# BaPbSO2 (P4/mmm): finding the pressure that gives the wanted lattice parameter a

Goal for BaPbSO2 (P4/mmm): find the pressure that gives a lattice parameter a of 4.4214 Å, to within 0.0040 Å. Runs are done in UPET at the PET-OMat-S level. We can set up runs at 0, 1.5, 3 and 4.5 GPa and at no other setting.

Run 1, at 0 GPa, yields 4.4454 Å.

Pressure usually shortens the lattice parameters. With the value too high, that points to 3 GPa as the next setting. Result: 4.3959 Å.

The last two runs, joined by a straight line, put the target near 1.5 GPa. Next is 1.5 GPa, the nearest available, with 4.4195 Å.

Close enough to 4.4214 Å. Stopped after three runs.

In the order they were carried out, the runs were as follows.

```
pressure (GPa)   a (Å)
0               4.4454
3               4.3959
1.5             4.4195
```